The question is at which share of As replaced by Sb the mean nearest-neighbour distance of AlAs (rock salt) reaches 2.7743 Å, to within 0.0100 Å. We answer it by calculation with LDA in CP2K. The calculations are limited to a fixed set of settings, namely 0, 25, 50, 75 and 100 %, and no values in between are available.

We begin at 25 % and obtain 2.6706 Å. That is too low, and from one run we cannot tell which way to go. So we try 0 % as well, which gives 2.6071 Å. If we draw a straight line through the last two points, it meets the target near 66 %. We take 75 %, the closest setting we have, and obtain 2.7803 Å. The value at 75 %, 2.7803 Å, meets the target of 2.7743 Å, so we stop after three runs.